Searching crystals that contain bismuth for a wanted minimum direct gap

Using HSE06@PBE in GPAW, I compute the minimum direct gap of one candidate after another among 11 crystals that contain bismuth until one is at 4.5 eV to within 0.1 eV. The crystal structures had been relaxed with PBE before these calculations. I list the known mean atomic mass of every candidate here:

| candidate | structure | mean atomic mass (u) |
|---|---|---|
| AlBiO3 | I4/mcm | 57 |
| LuAl2BiO6 | P4/mmm | 53 |
| BiSbO4 | Cmmm | 66 |
| BiSbSe3 | Pmc2_1 | 114 |
| KYTaBiO6 | P4mm | 61 |
| CsBiO2 | C2/c | 93 |
| InTlBi2F8 | Cm | 74 |
| Ag6BiSbSe6 | R3 | 104 |
| TaPb2BiO6 | Fm-3m | 90 |
| KBiTe2 | R-3m | 126 |
| Ge2Bi2Te4S | Cm | 123 |

I go by a trend among crystals that contain bismuth: a higher mean atomic mass usually comes with a smaller minimum direct gap. I started with Ag6BiSbSe6 and got 1.9 eV. Below target. Next candidate: AlBiO3, mean atomic mass 57 u, which is lower. It gives 2.8 eV. To bring the value up I chose LuAl2BiO6, whose mean atomic mass of 53 u is lower. Its result is 4.5 eV. This is within tolerance, so the search ends here after three runs.